Among 10 crystals that contain gallium, the aim was to find one with an elastic constant C33 of 135.35 GPa within 10.00 GPa. The elastic constant C33 was calculated for one candidate at a time with PBEsol in VASP.

Values of the formation energy from earlier calculations are given for all candidates in the table that follows.

| candidate | structure | formation energy (eV/atom) |
|---|---|---|
| LaGa3Rh | I4mm | -0.714 |
| Al3GaIn2N6 | P3m1 | -0.778 |
| AlGa2InP4 | P-42m | -0.379 |
| GaInCdTe4 | I-4 | -0.324 |
| GaIn2Bi3 | I-4m2 | 0.064 |
| GaCuO2 | P6_3/mmc | -1.407 |
| ScAl2Ga3N6 | P-4m2 | -1.056 |
| Ga2SbAs | P3m1 | -0.171 |
| Sc2GaCo | P4/mmm | -0.518 |
| GaInP2 | P3m1 | -0.261 |

Earlier results for crystals that contain gallium had shown a tendency for those with a higher formation energy to have a lower elastic constant C33, and the search made use of this.

For GaInCdTe4, the first crystal calculated, the result was 42.90 GPa.

The result was too low, so a crystal with a lower formation energy was chosen next: Sc2GaCo, with a formation energy of -0.518 eV/atom. It gave 121.68 GPa.

According to a linear estimate, the target corresponded to a formation energy of about -0.552 eV/atom. The next candidate was LaGa3Rh (-0.714 eV/atom), which gave 143.23 GPa.

This crystal was therefore the one sought, and the search ended.